**The pressure that gives Pb5Te4S (I4/mmm) a chosen band gap**

The target is a band gap of 0.483 eV for Pb5Te4S (I4/mmm), within 0.006 eV. The setting to vary is pressure. Each run uses PBE in Quantum ESPRESSO. The settings at which a calculation may be performed are restricted to 0, 0.5, 1, 1.5 and 2 GPa.

At 1 GPa, the first run yields 0.426 eV. The value is below the target. The direction is not yet known. A second run at 2 GPa gives 0.368 eV. A straight line through the last two runs reaches the target at about 0.02 GPa. The nearest available setting is 0 GPa. It gives 0.483 eV. The target is 0.483 eV, and this is within the tolerance. We stop here.